Calculations with HSE06@PBE, performed in GPAW, are used to determine the number of layers at which the ionisation energy of WS2 (P6_3/mmc) equals 5.243 eV to within 0.030 eV. The geometries were taken from an earlier relaxation with PBE+D3(BJ). Within this study, a crystal can be evaluated at 1, 2, 3 and 5 layers only.

The search begins at 2 layers, where the result is 5.486 eV. The value is too high. Since one run alone does not indicate the direction, a further calculation is performed at 3 layers. It yields 5.330 eV. The last step brought the value closer but fell short, so the setting is advanced to 5 layers. The result is 5.239 eV. The target of 5.243 eV is thereby met within the tolerance, and the search stops here.